## Finding a crystal with a chosen band gap among crystals that contain iodine

Among 12 crystals that contain iodine, we search for one with a band gap of 1.903 eV within 0.100 eV, calculating each candidate separately with PBE in VASP.

The formation energy of each candidate is known from earlier calculations and is listed in the table below.

```
candidate   structure  formation energy (eV/atom)
Rb2CdSnI6        P4/m                     -1.0300
Li2AlInI6       Fm-3m                     -0.6445
Na6IBrO2       P4/mmm                     -1.3590
CaPI             Fmmm                     -0.7899
Cs2SnI3Cl3       Fmm2                     -1.2856
Cs2ScInI6       Fm-3m                     -1.3475
Cd2PI            R-3m                     -0.1925
GaCuBiI        P6_3mc                      0.1805
Ni2PI           P-6m2                     -0.0412
Sn2SbI         P4/mmm                     -0.0503
Cs3ScI6         Fm-3m                     -1.5312
CsNaICl           R3m                     -1.6505
```

Earlier results for crystals that contain iodine show that those with a higher formation energy mostly have a smaller band gap. This was used to guide the choice of the next candidate.

The first candidate is Cs3ScI6, and its band gap comes out as 2.466 eV.

The value lies above the target. The next candidate, Cs2SnI3Cl3, has a higher formation energy of -1.2856 eV/atom and gives 0.846 eV.

The last two results give a linear estimate of about -1.4458 eV/atom for the formation energy. Among the candidates left, Na6IBrO2 is closest with -1.3590 eV/atom, and its result is 1.902 eV.

The search stopped here, since this crystal gives the required value within the tolerance.